For Cs2NaInI6 (P4/mmm), the pressure is sought at which the volume per atom equals 40.8 Å³ to within 0.2 Å³. The runs use PET-MAD-S 1.6 in UPET 0.3.1. Calculations can be done at 0, 0.5, 1 and 1.5 GPa and at no other setting.

Starting at 0 GPa, the result is 44.7 Å³. It is known that pressure lowers the volume per atom. With the current value too high, the search continues at 1 GPa, which yields 41.9 Å³. A straight line through the last two runs reaches the target at about 1.39 GPa. The nearest setting available is 1.5 GPa, which gives 40.8 Å³. This agrees with 40.8 Å³ to within the tolerance, and the search is complete.